## ScAlN2 (I4_1/amd): finding the right biaxial strain in the (001) plane for a target band gap

Here's the question. At what biaxial strain in the (001) plane does the band gap of ScAlN2 (I4_1/amd) reach 2.660 eV, within 0.006 eV? We answer it with GLLB-SC calculations in GPAW 26.7.0. We didn't relax the structures in this step. They'd been relaxed with PBEsol before. The choices are -0.8, 0, +0.8 and +1.6 %. Those are the only settings we can run.

We start at +1.6 %. That gives 2.698 eV. The first run used the extreme setting. Its value came out too high. That leaves one direction. We try 0 % and get 2.619 eV. A linear estimate from the last two runs says about +0.83 %. Closest available is +0.8 %. It gives 2.661 eV. That is inside the tolerance. We end the search after three runs.